**Target volume per atom of Si3N4 (P6_3/m): determination of the share of Si replaced by Ge**

Target: a volume per atom of 11.3 Å³ for Si3N4 (P6_3/m), within 0.1 Å³, set by share of Si replaced by Ge. Runs use r2SCAN in the unnamed code. Settings other than 0, 33.3, 50, 83.3 and 100 % are not available.

First run: 100 %, with 12.3 Å³. With the first run at an extreme setting giving too high a value, the search can continue on one side only. It continues with 50 %, which gives 11.3 Å³. The result is within the tolerance, so the search stops here, after two runs.